This page records a search among 16 films that contain sodium for an electron affinity of 2.37 eV, within 0.09 eV. Each candidate is calculated in turn with PBE in SIESTA 5.4.2. All structures had been relaxed beforehand, with PBEsol. For reference, band gap is listed below for all candidates, taken from calculations made earlier.

| candidate | crystal structure | film | band gap (eV) |
|---|---|---|---|
| Na3Li3I2Cl4(110) | P2/m | 6.9 Å | 4.3 |
| NaS(11-20) | P6_3/mmc | 11.1 Å | 1.2 |
| Na2Li3Br5(001) | – | 14 Å, Na at the surface | 5.2 |
| Na2Li2TeSe(11-20) | R3m | 4.7 Å | 2.7 |
| NaSi2(001) | P4_132 | 6.4 Å | 0.2 |
| KNa2SbS4(001) | I-42m | 3.9 Å | 2.5 |
| NaVO3(001) | C2/c | 11.1 Å | 3.0 |
| NaNbO3(10-11) | R-3 | 13.3 Å | 3.8 |
| Na2CdSnS4(001) | I-42m | 16.4 Å | 0.6 |
| NaLi2Sc3N3Cl3(010) | Cm | 15.0 Å | 3.0 |
| NaMgF3(100) | Pnma | 5.5 Å | 6.0 |
| NaScZn4N4(100) | P2/m | 17.3 Å | 1.1 |
| Na4SnS4(001) | P-42_1c | 3.5 Å | 2.3 |
| Na3AlP2(001) | Ibam | 6.7 Å | 1.0 |
| Na2PbO2(010) | P2_12_12_1 | 13.5 Å | 2.2 |
| NaLaS2(110) | I4_1/amd | 6.1 Å | 1.8 |

For films that contain sodium, earlier results indicate that the electron affinity is mostly smaller when the band gap is larger. This trend was applied when selecting candidates. A first calculation for Na3Li3I2Cl4(110) yields 1.62 eV. Since the value is too low, a smaller band gap is looked for. NaVO3(001) (3.0 eV) is chosen and gives 3.61 eV. The linear estimate from the last two results is a band gap of about 3.8 eV. The remaining candidate nearest to that is NaNbO3(10-11), at 3.8 eV, and it gave 2.39 eV. The search ends with NaNbO3(10-11), where 2.39 eV is found, after three runs in all.